## Finding the share of Ge replaced by Sn at which La2Zn6Ge3 (P-62m) has the wanted density

We want to find the share of Ge replaced by Sn at which the density of La2Zn6Ge3 (P-62m) comes to 7.19 g/cm³, to within 0.01 g/cm³, using PBEsol calculations in VASP. The calculations can be done at 0, 33.3, 66.7 and 100 % and at no other settings.

The search begins at 66.7 %, with a result of 7.26 g/cm³. This is too high. A single run says nothing about which way the value moves, so we tried 100 % as well and got 7.30 g/cm³. Taking a straight line through the last two runs, we expect the target near 8 %. The run at 0 %, the nearest setting available, gives 7.19 g/cm³. This result is inside the tolerance, so the search is complete.

The following table gives every run from this report, listed in the order in which it was done.

```json
[
  {"share replaced (%)": 66.7, "density (g/cm³)": 7.26},
  {"share replaced (%)": 100, "density (g/cm³)": 7.30},
  {"share replaced (%)": 0, "density (g/cm³)": 7.19}
]
```